At which share of Ge replaced by Si does the volume per atom of Ge3N4 (Fd-3m) reach 8.46 Å³, to within 0.05 Å³? Calculations with PBEsol in Quantum ESPRESSO are used to find out. The choice of settings is limited to 0, 33.3, 66.7, 83.3 and 100 %, and no further values can be calculated.

At 0 %, the starting point, the result is 9.96 Å³. With the first setting already at the limit of the range and its result too high, every remaining candidate lies on one side. Next in line is 66.7 %, with a result of 8.85 Å³. Drawing a straight line through the last two results, we expect the target at about 90 %. The nearest setting we can use is 83.3 %. It gives 8.57 Å³. The last step went the right way but not far enough, so the next run is at 100 %, further on. It gives 8.30 Å³. The target of 8.46 Å³ lies between the results for 83.3 % and 100 %, which are neighbouring settings, yet neither result falls within the tolerance. The closer of the two is 83.3 %, with 8.57 Å³. A straight line between the two results reaches the target at about 90 %.